### Finding a wanted volume per atom within crystals that contain tin

This search looked for a volume per atom of 42.4 Å³, within 0.6 Å³, among 14 crystals that contain tin. The volume per atom was computed candidate by candidate with PBEsol+D3 in SIESTA. Known values of the mean atomic mass for the candidates were as follows.

```json
[
  {"candidate": "MgSnO2 (P4mm)", "mean atomic mass (u)": 43.75},
  {"candidate": "Rb2SnCl6 (Fm-3m)", "mean atomic mass (u)": 55.82},
  {"candidate": "Rb2GeSnI6 (P4/mmm)", "mean atomic mass (u)": 112.37},
  {"candidate": "ZnSnO3 (R32)", "mean atomic mass (u)": 46.42},
  {"candidate": "Zn2GeSnAs4 (I-4)", "mean atomic mass (u)": 77.72},
  {"candidate": "SiGe3Sn2N8 (Pm)", "mean atomic mass (u)": 42.53},
  {"candidate": "KLaSn2O6 (P4/mmm)", "mean atomic mass (u)": 51.14},
  {"candidate": "GeSnTe2S2 (C2)", "mean atomic mass (u)": 85.11},
  {"candidate": "CdSnO2 (P4mm)", "mean atomic mass (u)": 65.78},
  {"candidate": "CdCu2SnS4 (I-42m)", "mean atomic mass (u)": 60.81},
  {"candidate": "CaSn2O5 (C2/c)", "mean atomic mass (u)": 44.69},
  {"candidate": "SnH5CI3N2 (Amm2)", "mean atomic mass (u)": 45.37},
  {"candidate": "SnS2 (CdI2 type)", "mean atomic mass (u)": 60.94},
  {"candidate": "CdAu2SnS4 (I-42m)", "mean atomic mass (u)": 94.16}
]
```

Earlier results for crystals that contain tin showed that those with a higher mean atomic mass mostly had a larger volume per atom. This trend guided the choice of candidates.

The search began with GeSnTe2S2, which gave 29.4 Å³.

The result lay below the target. The next candidate, Rb2GeSnI6, had a higher mean atomic mass (112.37 u) and gave 42.4 Å³.

With this result inside the tolerance, the crystal was identified and no further candidates were examined. The search used two runs.